## Finding the share of In replaced by Al that sets the bulk modulus of InAs (zinc blende)

Target: a bulk modulus of 64 GPa ± 1 GPa for InAs (zinc blende). Setting varied: share of In replaced by Al. Method: PBEsol in GPAW. Runs are available only at 0, 25, 50, 75 and 100 %.

A first calculation at 0 % yields 57 GPa.

The starting run, at the edge of the range, returned a value below the target. This leaves settings on a single side. The run with 50 % follows and yields 64 GPa. The value falls inside the tolerance, and the search ends here.